Take MgPbS2 (Pmmn). Which strain along [100] under uniaxial stress gives it a volume per atom of 21.553 Å³, to within 0.020 Å³? We'll find out by running PBEsol in VASP 6.6.1. The choices are -2, -1, 0, +1 and +2 %. Those are the only settings we can run.

The first run is at 0 %, and it gives 21.741 Å³.
Right now we are too high. Here is the physics: stretching a crystal usually gives it more volume. That points to −1 %. The result is 21.644 Å³.
Draw a straight line through the last two runs. It hits the target at about −1.9 %. The nearest setting we can use is −2 %. There we get 21.546 Å³.
This one is within the tolerance. So we are finished. It took three runs.